# Screening crystals that contain niobium by formation energy

We have 16 crystals that contain niobium. We want one whose formation energy is -1.277 eV/atom, give or take 0.100 eV/atom. Candidates are calculated one by one with SevenNet-l3i5 in SevenNet.

Earlier calculations give the mean nearest-neighbour distance of each candidate. They are listed below.

| candidate | structure | mean nearest-neighbour distance (Å) |
|---|---|---|
| Hf2NbMoN4 | I-4m2 | 2.21 |
| NbMnTlCo | F-43m | 2.70 |
| NbP2O6 | Pbca | 1.72 |
| Zr3Hf2NbC3N3 | P31m | 2.28 |
| HfNbC2 | Pmmn | 2.27 |
| SrLiZrNbO6 | F-43m | 2.19 |
| Hf3NbN4 | Pm-3m | 2.26 |
| TaNbC2 | C2/m | 2.24 |
| NbCrN2 | R-3m | 2.09 |
| TaNb5Fe7 | R3m | 2.58 |
| NbCo2Rh | P4/mmm | 2.62 |
| NbCoNiIr | Pmmm | 2.62 |
| KNbO3 | R3m | 2.09 |
| Ba2NbRuO6 | Fm-3m | 2.21 |
| ZrHf2NbO8 | Amm2 | 2.06 |
| Li16Nb2N8O | R-3 | 2.03 |

Earlier work on crystals that contain niobium helps here. In those crystals, the formation energy mostly rises as the mean nearest-neighbour distance rises. So we pick candidates accordingly.

Our first choice is ZrHf2NbO8. The calculation gives -3.126 eV/atom. That is too low. So we pick a crystal with a larger mean nearest-neighbour distance: TaNb5Fe7, whose mean nearest-neighbour distance is 2.58 Å. It gives -0.182 eV/atom. A straight line through the last two results puts the target at a mean nearest-neighbour distance of about 2.39 Å. Of the candidates left, Zr3Hf2NbC3N3 comes nearest, at 2.28 Å, and it gave -1.201 eV/atom. This is the crystal we were looking for.